**Finding the shear strain between [001] and [100] at which Zr3NbN4 (Cmmm) reaches a target mean nearest-neighbour distance**

To answer at which shear strain between [001] and [100] the mean nearest-neighbour distance of Zr3NbN4 (Cmmm) reaches 2.2028 Å within 0.0040 Å, runs with PET-OMAD-S in UPET 0.3.1 are carried out. Only the settings 0, +2.25, +4.5 and +6.75 % were available for the runs.

Starting at 0 %, the calculation gives 2.2481 Å. A value that is too high at an end of the range leaves just one direction to go. So the search moves to +2.25 %. This run gives 2.2256 Å. Drawing a straight line through the last two results puts the target at about +4.5 %, so the next run is at +4.5 %, the nearest setting available. It gives 2.2002 Å. With this value inside the tolerance, the search is complete after three runs.